We look for the biaxial strain in the (001) plane that gives HfTiPb2O6 (Fm-3m) a mean nearest-neighbour distance of 2.1470 Å, to within 0.0005 Å, using PBEsol in VASP 6.6.1. The only settings we can calculate are 0, +0.75, +1.5 and +2.25 %.

Starting point 0 %. Result: 2.1409 Å. So far the value is too low, and stretching a crystal usually moves its atoms apart. This points to +0.75 % as the next setting. It gives 2.1439 Å.

We fit a straight line to the last two runs, which hits the target near +1.52 %. The run at +1.5 %, closest to that, gives 2.1473 Å. That lies close enough to 2.1470 Å, and the search ends after three runs.